### Searching crystals that contain sulfur for a target volume per atom

The search is for a crystal among 9 crystals that contain sulfur whose volume per atom is 25.1 Å³, within 0.4 Å³. Candidates are calculated one at a time with rVV10 in VASP.

The following table gives the known mean atomic mass of every candidate.

| candidate | mean atomic mass (u) |
|---|---|
| PbBi2Te2S2 (R-3m) | 134.9 |
| KYS2 (R-3m) | 48.0 |
| GeSnSe2S2 (P3m1) | 68.9 |
| ZrSnSeS3 (P3m1) | 64.2 |
| Si4Se7S (P3m1) | 58.1 |
| HfSeS (P-3m1) | 96.5 |
| H5C5SN3 (P-1) | 9.9 |
| HgS (P3_221) | 116.3 |
| H2C6S2I2O (P-1) | 31.4 |

Since earlier results for crystals that contain sulfur mostly pair a higher mean atomic mass with a larger volume per atom, the candidates are chosen accordingly.

The first candidate is Si4Se7S, whose volume per atom comes out as 21.9 Å³. The result is too low. The next candidate therefore has a higher mean atomic mass: GeSnSe2S2, at 68.9 u, which gives 23.7 Å³. Since the value is too low, HgS is chosen next for its higher mean atomic mass of 116.3 u. It yields 25.3 Å³. The value matches 25.1 Å³ within the tolerance, so this is the crystal sought.